**Search among point defects in crystals that contain oxygen for a target substitution energy**

We look for a crystal among 10 point defects in crystals that contain oxygen with a substitution energy of 6.82 eV, to within 0.20 eV. Each run covers one candidate, with SG4 in VASP 6.6.1. The change in volume per atom of each candidate is known from earlier calculations:

```json
[
  {"candidate": "SrSiO3", "crystal structure": "cubic perovskite", "defect": "Bi-doped, cell of 40 atoms", "change in volume (%)": 16.482},
  {"candidate": "SrSnO3", "crystal structure": "Imma", "defect": "Ge-doped, cell of 30 atoms", "change in volume (%)": -2.732},
  {"candidate": "Ca3SnO", "crystal structure": "Pm-3m", "defect": "Ge-doped, cell of 40 atoms", "change in volume (%)": -0.812},
  {"candidate": "ZrGeO4", "crystal structure": "I4_1/a", "defect": "Si-doped, cell of 24 atoms", "change in volume (%)": -1.436},
  {"candidate": "Y2CN2O2", "crystal structure": "P6_3/mmc", "defect": "Si-doped, cell of 42 atoms", "change in volume (%)": 1.754},
  {"candidate": "Sc2Si2O7", "crystal structure": "C2/m", "defect": "Lu-doped, cell of 33 atoms", "change in volume (%)": 1.307},
  {"candidate": "LiNbO3", "crystal structure": "R3c", "defect": "H-doped, cell of 70 atoms", "change in volume (%)": 0.206},
  {"candidate": "PbTiO3", "crystal structure": "P4mm", "defect": "Si-doped, cell of 40 atoms", "change in volume (%)": 1.906},
  {"candidate": "ZrO2", "crystal structure": "P2_1/c", "defect": "Ce-doped, cell of 24 atoms", "change in volume (%)": 2.814},
  {"candidate": "ZrSiO4", "crystal structure": "I4_1/amd", "defect": "Ge-doped, cell of 36 atoms", "change in volume (%)": 1.279}
]
```

Earlier results for point defects in crystals that contain oxygen show that those with a larger change in volume per atom mostly have a higher substitution energy. This guides the choice. Run 1, Ce-doped ZrO2: 0.77 eV. The result is below the target, so the next candidate has a larger change in volume per atom. Bi-doped SrSiO3, at 16.482 %, gives 6.88 eV. This is the crystal that was looked for, and the search ends.